Here, 10 crystals that contain sulfur are candidates, and the task is to find one whose band gap is 1.160 eV, within 0.040 eV. Band gap is calculated for each in turn with WC in Quantum ESPRESSO. HSE06 was used beforehand to relax the crystal structures. Known values of mean atomic mass for all candidates are as follows.

```
candidate	mean atomic mass (u)
MgPb2SeS2 (I4/mmm)	97.0
MgCuAgSiS4 (I-4)	44.0
CuAgHgSiS4 (I-4)	66.0
MgSn2SeS2 (I4/mmm)	67.5
MgGe2SeS2 (I4/mmm)	52.1
ZnCuAgSiS4 (I-4)	49.1
ZnAg2SnS4 (I-4)	66.0
ScCuS2 (I-42d)	43.2
CuInS2 (I-42d)	60.6
Cu2ZnSnS4 (I-4)	54.9
```

The choice is guided by earlier results for crystals that contain sulfur: those with a higher mean atomic mass mostly have a smaller band gap.

1. The first candidate is CuInS2, with a band gap of 0.000 eV.
2. ScCuS2 follows, as its mean atomic mass of 43.2 u is lower and the last result was too low. The result is 1.132 eV.

With the target of 1.160 eV met within the tolerance, this crystal is the one that was looked for.